PET-OMAD-S+D3(BJ) calculations in UPET are used to find the biaxial strain in the (0001) plane at which the volume per atom of GaInO3 (R-3) equals 11.46 Å³ to within 0.02 Å³. Runs are available at 0, +1.2, +2.4 and +3.6 % and at no other settings.

The first run, at +1.2 %, gives 11.17 Å³. The value obtained so far is too low. Since stretching a crystal usually gives it more volume, the next run uses +2.4 %, which gives 11.32 Å³.

From the last two results, a linear estimate places the target at roughly +3.5 %. The run at +3.6 %, the nearest available setting, yields 11.47 Å³. The result is close enough to the target of 11.46 Å³, and no further runs are needed.